The question is which of 10 crystals of space group Amm2 has an effective electron mass of 0.16 mₑ, within 0.01 mₑ. The effective electron mass is calculated with r2SCAN in VASP, one candidate at a time. All calculations start from structures already relaxed with PBE. Here is the minimum direct gap for each candidate, taken from earlier calculations:

| candidate | minimum direct gap (eV) |
|---|---|
| Zn3CdS4 | 2.09 |
| Zn3CdSe4 | 1.36 |
| Ga3AlAs4 | 0.84 |
| Si14GeSn | 0.83 |
| Zn3CdTe4 | 1.34 |
| Mg2Cd2Te3Se | 1.62 |
| Zn3CdO4 | 0.63 |
| KScZr2O6 | 4.17 |
| ZnBe3O4 | 4.14 |
| KScSn2O6 | 2.30 |

Going by earlier results for crystals of space group Amm2, those with a larger minimum direct gap mostly have a larger effective electron mass. This guides which one to try.

For Ga3AlAs4, the first candidate, the calculation gives 0.05 mₑ. With the last result too low, Zn3CdTe4 follows (minimum direct gap 1.34 eV, which is larger), and it gives 0.10 mₑ. The last two results, joined by a straight line, reach the target at a minimum direct gap of about 1.94 eV. So next is Zn3CdS4, with 2.09 eV, giving 0.18 mₑ. Drawing a straight line through the last two points, the target sits near a minimum direct gap of 1.90 eV. The closest remaining candidate is Mg2Cd2Te3Se at 1.62 eV, which gives 0.16 mₑ. Close enough: this is the crystal that was wanted.